We want the band gap of MgTe (rock salt) to be 1.12 eV, within 0.01 eV, and vary the biaxial strain in the (001) plane to get there. The calculations use G0W0@PBE in VASP. Structural relaxation was done first, with PBEsol, and the calculations here were run on the resulting structures. Possible runs are restricted to the settings 0, +0.5, +1 and +1.5 %.

A first calculation at 0 % gives 1.20 eV. First run: extreme setting, value too high. Only the settings on one side remain, so +0.5 % comes next. Result: 1.16 eV.

A straight line through the last two runs reaches the target at about +1.00 %. The nearest available setting is +1 %, which gives 1.12 eV. That is close enough to the target 1.12 eV, and the search ends after three runs.